The task is to identify which of 9 crystals of three elements has a band gap of 1.82 eV, within 0.08 eV. The band gap is calculated for one candidate at a time with LDA+U in VASP 6.6.1. All crystal structures had been relaxed with PBEsol before the present calculations were made.

The mean atomic mass of each candidate is already known and is listed below.

| candidate | structure | mean atomic mass (u) |
|---|---|---|
| ZnSnO3 | R-3 | 46 |
| Pd3TeO6 | R3 | 54 |
| ZrTiS4 | P-4m2 | 45 |
| DyNiSb | half-Heusler | 114 |
| LiWO2 | R-3m | 56 |
| TiGeO4 | I4_1/a | 31 |
| MgSnO3 | C2/m | 38 |
| In2CuO4 | spinel | 51 |
| NaCoF4 | Cmmm | 26 |

The selection relies on a trend seen in earlier results for crystals of three elements: those with a higher mean atomic mass mostly have a smaller band gap.

The first candidate is ZnSnO3, whose band gap comes out as 1.72 eV.

With the result too low, a candidate with a lower mean atomic mass is selected, namely ZrTiS4 at 45 u. It yields 0.40 eV.

The value for ZrTiS4 departs from the target in the direction opposite to that expected. Factors other than the mean atomic mass are therefore involved. The search is continued. Since the result falls short of the target, the next candidate should have a lower mean atomic mass. This is NaCoF4 (26 u), which gives 1.85 eV.

This crystal meets the target of 1.82 eV within the tolerance and is the one sought.